Among 8 point defects in crystals that contain zinc, we seek one with a maximum gap near the Fermi level of 0.33 eV to within 0.04 eV, calculating the maximum gap near the Fermi level with PBE in CP2K for one candidate at a time.

For each candidate, the change in volume per atom is already available from earlier calculations and is reported below.

| candidate | crystal structure | defect | change in volume (%) |
|---|---|---|---|
| Zn4Te2SeS | Amm2 | 25% Cu | -3.3 |
| ZnHgSiS4 | I-4 | Ge-doped, cell of 56 atoms | 0.4 |
| InGaZnO4 | R3m | 14.3% Si | -0.3 |
| ZnHgS2 | P3m1 | 11.1% Ga | -0.5 |
| ZnCdSeS | Pmm2 | N-doped, cell of 32 atoms | -2.9 |
| ScZnInO4 | R3m | Sn-doped, cell of 28 atoms | 1.1 |
| Zn2CdSeS2 | Cm | 25% P | 0.1 |
| NbZn2BiN4 | Pm | Sn-doped, −0.75% biaxial strain in the (010) plane, cell of 32 atoms | -0.8 |

For point defects in crystals that contain zinc, earlier data suggest that the maximum gap near the Fermi level is mostly larger where the change in volume per atom is larger, which is used to direct the search.

The search starts with ZnHgS2 with 11.1% Ga, yielding 0.42 eV. Since the result lies above the target, the next candidate should have a smaller change in volume per atom. The choice is Sn-doped NbZn2BiN4 (-0.8 %), giving 0.84 eV. For Sn-doped NbZn2BiN4, the value departed from the target rather than approaching it, which shows that the change in volume per atom is not the sole factor. Further candidates are considered. With the value too high, a smaller change in volume per atom is sought, and N-doped ZnCdSeS (-2.9 %) is selected. It returns 0.73 eV. As this exceeds the target, a crystal with a smaller change in volume per atom is chosen next: Zn4Te2SeS with 25% Cu, with -3.3 %, which gives 0.31 eV. This crystal therefore meets the criterion of 0.33 eV, and the search concludes after four runs.